**Finding the thickness of a film with (11-20) faces that gives KBrO3 (R3m) a target electron affinity**

The electron affinity of KBrO3 (R3m) depends on the thickness of a film with (11-20) faces, and r2SCAN runs in VASP 6.6.1 are used to find where it reaches 2.281 eV, within 0.004 eV. The set of permitted settings is limited to 8.9, 11.8, 14.8 and 17.8 Å.

The initial run is made at 8.9 Å and gives 2.136 eV. With the first run at an end of the range and its value too low, only one direction is left to explore. The workflow continues with 11.8 Å: 2.213 eV. The direction was right, the step too small. Continuing to 14.8 Å gives 2.282 eV. The result matches the target 2.281 eV within the tolerance, so no further runs are needed.